Calculations with rev-vdW-DF2 in CP2K 2026.2 were performed for one candidate at a time, in order to identify among 10 crystals that contain molybdenum one whose maximum zone-centre phonon frequency without LO shift is 263.2 cm⁻¹, within 7.0 cm⁻¹.

The candidates are listed below together with their mean nearest-neighbour distance, as determined in earlier calculations.

```
candidate          mean nearest-neighbour distance (Å)
WMoTe3S (P3m1)                                  2.6536
TaMoSe2S2 (P-6m2)                               2.5100
MoSeS (P-6m2)                                   2.4821
HfMoS4 (P-6m2)                                  2.4819
MoSnS4 (P-6m2)                                  2.5337
Ti2PtMo (Heusler)                               2.7099
TaMoN (P4/nmm)                                  2.1850
TaMoSe4 (P-6m2)                                 2.5802
Ti2AlMo (Heusler)                               2.7409
PtMoSe4 (C2/m)                                  2.5572
```

In the search, use was made of the tendency, seen in earlier results for crystals that contain molybdenum, of a larger mean nearest-neighbour distance to go mostly with a lower maximum zone-centre phonon frequency without LO shift.

For TaMoSe4, the first candidate, the calculation gave 331.2 cm⁻¹. Too high a result led to the choice of a crystal with a larger mean nearest-neighbour distance, namely Ti2PtMo (2.7099 Å), which yielded 265.0 cm⁻¹. This crystal was therefore identified as the one sought, after two runs.